# Finding a wanted minimum direct gap among crystals that contain lead

Which of 13 crystals that contain lead has a minimum direct gap of 5.7 eV, within 0.2 eV? Each candidate is calculated in turn. The calculations use GLLB-SC in GPAW. Relaxation of the structures was done first, with PBEsol.

Each candidate's mean atomic mass is given in the following table.

| candidate | structure | mean atomic mass (u) |
|---|---|---|
| MgPbSeS | R3m | 85.6 |
| CsPbCl3 | cubic perovskite | 89.3 |
| Pb3TeSeS | P3m1 | 143.4 |
| PbCl2 | Pnma | 92.7 |
| SrTi2PbO6 | P4mm | 48.7 |
| PbTiO3 | Amm2 | 60.6 |
| SrPbNF | R3m | 82.0 |
| PbBr2 | Pnma | 122.3 |
| PbCO3 | Pnma | 53.4 |
| MgPbSe2 | P3m1 | 97.4 |
| HfTiPb2O6 | R3m | 73.7 |
| CdGePbTe4 | I-4 | 128.9 |
| PbF2 | Pnma | 81.7 |

The candidates are crystals that contain lead. For such crystals that contain lead, earlier results link a higher mean atomic mass with a smaller minimum direct gap in most cases. The choice relies on this link.

The opening candidate is Pb3TeSeS, with a result of 1.0 eV. Too low. The next pick is HfTiPb2O6, whose mean atomic mass is lower, at 73.7 u. The result is 4.4 eV. The result is too low. Next comes PbCO3, with a lower mean atomic mass of 53.4 u. Its value is 5.7 eV. This is the crystal sought. The search is complete.